**Exercise: tuning the in-plane stress of VSnSe2S2 (P3m1) through the biaxial strain in the (0001) plane**

We want the biaxial strain in the (0001) plane at which VSnSe2S2 (P3m1) has an in-plane stress of -1.115 GPa. A deviation of up to 0.200 GPa is acceptable. The calculations use PBE+D3(BJ) in GPAW. The calculations are limited to the settings -1.6, -0.8, +0.8 and +1.6 %.

The first run is at +1.6 %. It gives 1.834 GPa.

Physics helps here: more stretching needs more tensile stress. The current value is too high. So we move to -0.8 %. Its result is -1.103 GPa.

That is close enough to -1.115 GPa. No further run is needed.